Which biaxial strain in its plane gives As4P3I3 (single layer) a band gap of 0.332 eV, within 0.005 eV? We find out by calculation with r2SCAN in GPAW. The geometries come from an earlier relaxation with PBE. Runs are available only at 0, +1, +2 and +4 %.

At +1 %, the first run yields 0.309 eV.

We are below the target. To learn the direction, a second run is needed. At +4 % it gives 0.227 eV.

A linear estimate from the last two runs points to about +0.2 %. The closest setting we can use is 0 %. The result there is 0.335 eV.

That result is close enough to the target of 0.332 eV. The search stops here.

Below, each run appears once, in the order in which it was made.

| strain (%) | band gap (eV) |
|---|---|
| 1 | 0.309 |
| 4 | 0.227 |
| 0 | 0.335 |